## Finding the biaxial strain in the (010) plane that gives Ga3InO6 (Cm) the wanted mean nearest-neighbour distance

Using SevenNet with SevenNet-l3i5, I searched for the biaxial strain in the (010) plane at which the mean nearest-neighbour distance of Ga3InO6 (Cm) comes to 1.9184 Å, within 0.0009 Å. Calculations were possible at -1, 0, +1 and +2 %, and at no other settings.

The first calculation, at +1 %, gives 1.9127 Å.

The value so far is too low. Since stretching a crystal usually moves its atoms apart, the next run goes to +2 %, which gives 1.9189 Å. This one is inside the tolerance, and the search ends with two runs.